Target: effective electron mass of 0.366 mₑ, tolerance 0.010 mₑ, among 11 crystals that contain nitrogen. Effective electron mass is computed per candidate, using PBEsol+D3 in SIESTA.

For each candidate, minimum direct gap is already known from earlier calculations:

```
candidate    structure  minimum direct gap (eV)
Li4NF           I4_1/a                     2.37
Ca2MgHgI2N2       Cmm2                     0.76
Ca2MgCdI2N2       Cmm2                     0.63
AlN           wurtzite                     4.32
AlIn2BN4           I-4                     1.64
ZnSiN2          Pna2_1                     3.82
MgGeN2          Pna2_1                     2.71
MgGeN2            R-3m                     2.66
Ca2MgZnI2N2       Cmm2                     0.61
AlIn2N3           P3m1                     0.39
SiBPN4              R3                     4.42
```

The choice follows a trend seen before in crystals that contain nitrogen. A larger minimum direct gap there mostly means a larger effective electron mass. Ca2MgCdI2N2 is run first and gives 0.269 mₑ. Result too low. Next candidate Ca2MgHgI2N2, minimum direct gap 0.76 eV, larger than before. Result 0.371 mₑ. The result is close enough to 0.366 mₑ, so this crystal is the one. Search finished.